**Which of the crystals of space group P4mm that contain iridium has the required Drude plasma energy**

Target: a Drude plasma energy of 4.29 eV, within 0.06 eV. Candidates: 11 crystals of space group P4mm that contain iridium. Method: PBEsol in VASP, one crystal per run. For each candidate we already have the Fermi velocity from previous calculations, as listed here:

```json
[
  {"candidate": "TaAlCoIr", "mean Fermi velocity (×10⁵ m/s)": 4.472},
  {"candidate": "TiAlRhIr", "mean Fermi velocity (×10⁵ m/s)": 3.053},
  {"candidate": "IrRuGePb", "mean Fermi velocity (×10⁵ m/s)": 3.966},
  {"candidate": "TaIrRuGe", "mean Fermi velocity (×10⁵ m/s)": 5.728},
  {"candidate": "TiCoIr2", "mean Fermi velocity (×10⁵ m/s)": 2.345},
  {"candidate": "NiCuIrRu", "mean Fermi velocity (×10⁵ m/s)": 3.368},
  {"candidate": "AlCoIrW", "mean Fermi velocity (×10⁵ m/s)": 4.486},
  {"candidate": "TiAlNiIr", "mean Fermi velocity (×10⁵ m/s)": 3.375},
  {"candidate": "CuAgIrRu", "mean Fermi velocity (×10⁵ m/s)": 4.344},
  {"candidate": "IrRuSiGe", "mean Fermi velocity (×10⁵ m/s)": 4.994},
  {"candidate": "CuPtIrRu", "mean Fermi velocity (×10⁵ m/s)": 4.870}
]
```

Among crystals of space group P4mm that contain iridium, a higher Fermi velocity has mostly gone with a higher Drude plasma energy in earlier results, and this guides which candidate to try next.

The calculation for CuAgIrRu, our first candidate, returns 5.02 eV. Too high. We move to a crystal with a lower Fermi velocity, namely NiCuIrRu (3.368 ×10⁵ m/s), which gives 5.15 eV. With NiCuIrRu, the value moved further from the target, which the rule of thumb did not predict. Fermi velocity alone is not enough, so we keep searching. Since the value is too high, the next choice is TiCoIr2, whose Fermi velocity of 2.345 ×10⁵ m/s is lower. It yields 4.16 eV. The result falls short, so we pick TiAlRhIr, with a higher Fermi velocity of 3.053 ×10⁵ m/s. Its result is 4.30 eV. This crystal falls within the tolerance of the target, so the search ends with it.